Here the task is to find, among 13 films that contain nitrogen, a crystal with a band gap of 1.70 eV, within 0.09 eV. The band gap is calculated in VASP with LDA, candidate by candidate. Earlier calculations give the mean nearest-neighbour distance of each candidate, as listed below.

| candidate | crystal structure | film | mean nearest-neighbour distance (Å) |
|---|---|---|---|
| MgGeN2(100) | Pna2_1 | 5.5 Å | 1.81 |
| TaNbN2(11-20) | P-6m2 | 7.3 Å | 2.12 |
| TiMoN2(10-10) | P-3m1 | 9.7 Å | 2.07 |
| ScInN2(010) | C2/m | 6.4 Å | 2.11 |
| TaNb2CN2(010) | Immm | 8.8 Å | 2.13 |
| Si3N4(0001) | P6_3/m | 5.8 Å | 1.66 |
| WN(11-20) | WC type | 5.7 Å | 2.08 |
| HfNbCN(11-20) | R3m | 4.7 Å | 2.14 |
| GaN(110) | zinc blende | 11.0 Å | 1.90 |
| GaAlN2(11-20) | P3m1 | 7.8 Å | 1.85 |
| LiSi2N3(110) | Cmc2_1 | 4.6 Å | 1.71 |
| HfN(001) | rock salt | 6.8 Å | 2.17 |
| TaSeN(010) | P2_1/c | 5.7 Å | 2.13 |

Previous results for films that contain nitrogen show mean nearest-neighbour distance and band gap mostly moving in opposite directions, those with a larger mean nearest-neighbour distance having a smaller band gap. This guides the selection.

1. For GaAlN2(11-20), the first candidate, the calculated band gap is 2.18 eV.
2. This is too high, so a crystal with a larger mean nearest-neighbour distance comes next: GaN(110), with a mean nearest-neighbour distance of 1.90 Å. It gives 1.66 eV.

The result agrees with 1.70 eV within the tolerance, which identifies this crystal as the one sought.